**Matching a required surface energy within films that contain iodine**

Among 10 films that contain iodine, one with a surface energy of 0.674 J/m² (tolerance 0.030 J/m²) is sought. The surface energy is calculated candidate by candidate using PBEsol in VASP. The mean nearest-neighbour distance of each candidate, known from earlier calculations, is listed below.

```
candidate      crystal structure    film  mean nearest-neighbour distance (Å)
Cs2SnI6(111)               Fm-3m  13.3 Å                                3.113
Cd2PI(11-20)                 R3m   6.5 Å                                2.545
Cs2ZrI6(111)               Fm-3m  20.0 Å                                3.103
Y3Si2I(11-20)              P-3m1   8.3 Å                                2.804
NaIO4(001)                I4_1/a   5.9 Å                                1.895
InI(010)                    Cmcm  12.5 Å                                3.191
CsTlICl(110)                P4mm  10.3 Å                                3.133
KI(001)                rock salt  10.5 Å                                3.481
Cd2P3I(001)                 C2/c  11.1 Å                                2.462
Cu2IN(100)                    C2   9.4 Å                                1.983
```

For films that contain iodine, previous results suggest that the surface energy is mostly lower when the mean nearest-neighbour distance is larger, and the candidates are chosen with this in mind.

First, CsTlICl(110) is calculated: 0.087 J/m². Too low, so Cd2P3I(001) is chosen next for its smaller mean nearest-neighbour distance of 2.462 Å. Its result is 0.728 J/m². Drawing a straight line through the two latest results gives a mean nearest-neighbour distance of about 2.519 Å. Cd2PI(11-20), with 2.545 Å, is the nearest of those remaining and gives 0.281 J/m². Search closed after three runs. On the evidence gathered, the wanted mean nearest-neighbour distance should lie between 2.462 Å and 2.545 Å. None of the candidates not yet calculated falls in that window. Of those calculated, Cd2P3I(001) came nearest, at 0.728 J/m².